I looked for a minimum direct gap of 3.74 eV, within 0.10 eV, among 13 crystals that contain zinc. Each candidate was calculated in turn, using GLLB-SC in GPAW. I didn't relax the structures with the method used here. They had been relaxed with PBEsol beforehand.

The table lists the mean atomic mass of each candidate. These values were known beforehand.

```json
[
  {"candidate": "ZrZnCu2S4 (I-42m)", "mean atomic mass (u)": 51.5},
  {"candidate": "Zn3BeS4 (P3m1)", "mean atomic mass (u)": 41.7},
  {"candidate": "ZnIn2O4 (spinel)", "mean atomic mass (u)": 51.3},
  {"candidate": "MgZnSe2 (P6_3mc)", "mean atomic mass (u)": 61.9},
  {"candidate": "ZnCdTe2 (P-4m2)", "mean atomic mass (u)": 108.2},
  {"candidate": "MgZnO2 (P4/mmm)", "mean atomic mass (u)": 30.4},
  {"candidate": "ZnHgS2 (P-4m2)", "mean atomic mass (u)": 82.5},
  {"candidate": "Zn2Pb2Te2SeS (P3m1)", "mean atomic mass (u)": 113.9},
  {"candidate": "ZnBeTeSe (R3m)", "mean atomic mass (u)": 70.2},
  {"candidate": "Mg2Zn2Se3S (P3m1)", "mean atomic mass (u)": 56.0},
  {"candidate": "ZnSe (wurtzite)", "mean atomic mass (u)": 72.2},
  {"candidate": "ZnP2 (P4_12_12)", "mean atomic mass (u)": 42.4},
  {"candidate": "Zn3CdS4 (P3m1)", "mean atomic mass (u)": 54.6}
]
```

Earlier results help here. For crystals that contain zinc, those with a higher mean atomic mass mostly show a smaller minimum direct gap. So the mean atomic mass guides the search. Zn2Pb2Te2SeS came first, with a result of 2.07 eV. That falls short. A crystal with a lower mean atomic mass should help, so I ran ZnBeTeSe, whose mean atomic mass is 70.2 u. It gave 2.36 eV. That is too low, so I picked a crystal with a lower mean atomic mass: MgZnO2, at 30.4 u. It gave 4.40 eV. The last two results, on a straight line, call for a mean atomic mass near 43.3 u. Among the remaining crystals, ZnP2 is closest with 42.4 u. Its result was 2.50 eV. Drawing a straight line through the last two points gives a mean atomic mass of roughly 34.6 u. Zn3BeS4, at 41.7 u, is the nearest one left. It gave 4.33 eV. I stopped the search after five runs. We were aiming at 3.74 eV, and the crystal did not turn up. From the results and the search rule, its mean atomic mass should be between 41.7 u and 42.4 u. There is no untried candidate in that range. The nearest result was for Zn3BeS4, at 4.33 eV.